Crystals of four elements: finding a match for a target elastic constant C44

Goal: find, among 13 crystals of four elements, a crystal with an elastic constant C44 of 158.6 GPa, within 6.0 GPa. We run PET-OMat-S in UPET 0.3.1 on one candidate at a time. For each candidate, the formation energy is already known from earlier calculations, as shown in the table.

```
candidate    structure  formation energy (eV/atom)
ErYCdAg          F-43m                       -0.34
TaSi2Ge2C         P3m1                        0.30
Co3GeSnS2         R-3m                       -0.32
Ga3In4Sb6As        R3m                       -0.13
Ga2InSb2N         P3m1                        0.27
Ba2ScAsC         P-6m2                       -0.06
TaSi2SnC2         P3m1                        0.18
Zr2Hf3CN4          R3m                       -1.68
NbAlNiCu          P4mm                       -0.28
Mn3Fe3Sn2N2      P-4m2                       -0.14
YSc2In2N5         I4mm                       -0.98
Zr2Ta3CrN6        P3m1                       -1.00
ZnCu2GeSe4         I-4                       -0.36
```

So to pick the next candidate, we lean on what earlier results show for crystals of four elements: those with a higher formation energy mostly have a lower elastic constant C44.

We start with TaSi2SnC2, and its elastic constant C44 comes out at 3.1 GPa.

Too low. Next is Zr2Hf3CN4, whose formation energy is lower at -1.68 eV/atom, and it gives 164.8 GPa.

Since the result is above the target, we pick YSc2In2N5 with its higher formation energy of -0.98 eV/atom. That gives 114.6 GPa.

This is too low. A crystal with a lower formation energy is next. This is Zr2Ta3CrN6, with a formation energy of -1.00 eV/atom. It gives 162.1 GPa.

This one meets the target of 158.6 GPa within the tolerance, which makes it the crystal we were after.